The density of SiC (wurtzite) is to be brought to 5.82 g/cm³, within 0.20 g/cm³, by choosing the share of Si replaced by Sn. Each run is a MACE-MPA-0 calculation in MACE. The available settings are 0, 16.7, 66.7, 83.3 and 100 %. Runs cannot be performed anywhere else.

At 83.3 % the result is 6.27 g/cm³.
The result is too high. To find the direction a second run is needed: at 16.7 % it gives 4.01 g/cm³.
A linear estimate from the last two runs puts the target near 70 %. We take the closest setting, 66.7 %, and obtain 5.86 g/cm³.
The result agrees with the target of 5.82 g/cm³ within the tolerance, so no further runs are needed.

Below is a summary of every run, listed in the order in which it was done.

```
share replaced (%)  density (g/cm³)
83.3                           6.27
16.7                           4.01
66.7                           5.86
```